**Search over strain along [100] under uniaxial stress for a target volume per atom in ZrSnPb2O6 (Pmm2)**

At which strain along [100] under uniaxial stress does the volume per atom of ZrSnPb2O6 (Pmm2) come to 14.171 Å³, within 0.009 Å³? Calculations with r2SCAN in VASP are used to answer this. Only the settings -1.5, -0.75, 0, +0.75 and +1.5 % were available for the runs.

The first run, at -0.75 %, gives 14.190 Å³.

It is known that stretching a crystal usually gives it more volume. With the current value too high, this points to -1.5 %, and the result there is 14.144 Å³. Since the target of 14.171 Å³ falls between the results for -1.5 % and -0.75 %, and no setting lies between these two, no run can meet the tolerance. Setting -0.75 % gives the closest value, 14.190 Å³. Interpolating linearly, the target would be reached at about -1.06 %.